In this exercise, we look for the biaxial strain in the (001) plane at which V4Zn5 (I4/mmm) has a strain normal to the plane of −1.0 %, to within 0.2 %. The calculations use PBEsol in VASP 6.6.1. You can only run the calculation at the following settings: -1.6, -0.8, +0.8 and +1.6 %.

Our first run is at −1.6 %. The result is 2.3 %.

We move to +0.8 %, since the value so far is too high and a crystal that is stretched in a plane usually gets thinner across it. This run gives −1.0 %.

We are within the tolerance now, so the search stops here after two runs.